Among 10 crystals that contain aluminium, we look for a band gap of 4.198 eV, with a tolerance of 0.200 eV. The band gap is calculated with mBJ in VASP 6.6.1, one crystal after another. Before these calculations, all structures had been relaxed with PBEsol. The known mean atomic mass of each candidate is given in the following table.

```json
[
  {"candidate": "AlInO3", "structure": "Cm", "mean atomic mass (u)": 38.0},
  {"candidate": "ScAl3O6", "structure": "Pm", "mean atomic mass (u)": 22.2},
  {"candidate": "LaAlFe2O6", "structure": "R3", "mean atomic mass (u)": 37.4},
  {"candidate": "Sc2AlGaN4", "structure": "Cm", "mean atomic mass (u)": 30.3},
  {"candidate": "Al3In3Sb3As2P", "structure": "Cm", "mean atomic mass (u)": 81.0},
  {"candidate": "Al2SiO5", "structure": "Cmcm", "mean atomic mass (u)": 20.3},
  {"candidate": "AlGaIn2Se6", "structure": "P1", "mean atomic mass (u)": 80.0},
  {"candidate": "SrZrAl2O6", "structure": "R32", "mean atomic mass (u)": 32.9},
  {"candidate": "AlB3P4", "structure": "P-43m", "mean atomic mass (u)": 22.9},
  {"candidate": "TaAlO4", "structure": "P-4m2", "mean atomic mass (u)": 45.3}
]
```

Earlier work on crystals that contain aluminium shows that their band gaps mostly fall as their mean atomic masses grow, so the mean atomic mass of a candidate is a fair guide to its band gap.

The first candidate is Al2SiO5, and its band gap comes out as 7.626 eV. This is too high, so we go to a crystal with a higher mean atomic mass: TaAlO4, whose mean atomic mass is 45.3 u. It gives 4.382 eV. This crystal is the one we were looking for.